# Finding the biaxial strain in the (100) plane that gives Na4BrCl3 (I4/mmm) a chosen band gap

Using GPAW with HSE06@PBE, we search for the biaxial strain in the (100) plane at which Na4BrCl3 (I4/mmm) reaches a band gap of 5.96 eV, within 0.01 eV. The crystal structures were relaxed beforehand with PBE, a different method from the one used for these values. Calculations are available only at the following settings: -0.75, 0, +0.75 and +1.5 %.

At 0 %, the first calculation gives 5.91 eV. The result is too low, but one run says nothing about the direction. A second run at -0.75 % gives 5.96 eV. This lies close enough to the target, and we stop here.